Question: at which share of In replaced by Al does the maximum zone-centre vibration frequency of InP (zinc blende) reach 436 cm⁻¹, within 4 cm⁻¹? Calculations with PBEsol in Quantum ESPRESSO 7.5 answer it. Runs are possible only at 0, 25, 50, 75 and 100 %.

The search starts at 75 %, which gives 424 cm⁻¹.

The result is too low. To find the direction, a second run is made at 100 %, which gives 435 cm⁻¹. This meets the target of 436 cm⁻¹ within tolerance, and no further runs are needed.